A crystal with a chosen substitution energy among point defects in crystals that contain tantalum

To identify which of 8 point defects in crystals that contain tantalum has a substitution energy of -1.0 eV within 0.2 eV, we calculate the candidates one at a time with SevenNet-l3i5+D3(BJ) in SevenNet.

Earlier calculations provide the distance to the site's neighbours for every candidate, as the following table shows.

```
candidate   crystal structure                      defect  mean distance to neighbours (Å)
TaBiO4                    P-1  Sb-doped, cell of 24 atoms                           2.4368
Ta3N5                    Cmcm  Sn-doped, cell of 48 atoms                           2.1691
Lu2TaNbO8                  P2   P-doped, cell of 24 atoms                           2.3731
TaAlFe2               Heusler  Mn-doped, cell of 32 atoms                           2.5427
TaAs                   I4_1md  Zr-doped, cell of 36 atoms                           2.6553
Ta2O5                    C2/m   N-doped, cell of 28 atoms                           1.8965
ScTaSiGeO8              I-4m2  Zr-doped, cell of 48 atoms                           2.2239
LiTaO3                    R3c  Hf-doped, cell of 40 atoms                           2.1208
```

In earlier results for point defects in crystals that contain tantalum, the substitution energy is mostly lower where the distance to the site's neighbours is larger. This guides which candidate we examine next.

Starting with Sn-doped Ta3N5, we find a substitution energy of 3.9 eV. The value exceeds the target, and we choose Zr-doped TaAs, whose distance to the site's neighbours is larger at 2.6553 Å. It gives -1.1 eV. This crystal meets the requirement, and no further candidates need checking.